The aim is a mean nearest-neighbour distance of 2.341 Å for BaS3 (P-42_1m), within 0.001 Å. The biaxial strain in the (110) plane required is searched for with PBEsol in VASP. Calculations are available for -3, -2, -1 and 0 % only.

Starting at 0 %, a value of 2.352 Å is obtained. It is known that stretching a crystal usually moves its atoms apart. As the current value is too high, −2 % is run next and gives 2.341 Å. The target is thus met within the tolerance after two runs.